Using LAMMPS 22 Jul 2025 with MEAM, we search for the biaxial strain in the (0001) plane that brings the strain normal to the plane of Al3Pt2 (P-3m1) to 2.38 % within 0.20 %. The accessible settings are restricted to -3, -1.5, +1.5 and +3 %.

Starting from +3 %, the calculation gives -1.81 %. The value obtained so far is too low. It is known that a crystal that is stretched in a plane usually gets thinner across it, so the search moves to +1.5 % and obtains -0.97 %. A linear estimate from the last two points places the target near -4.5 %. We run the closest setting, -3 %, and obtain 2.50 %. This value falls inside the tolerance, which concludes the search.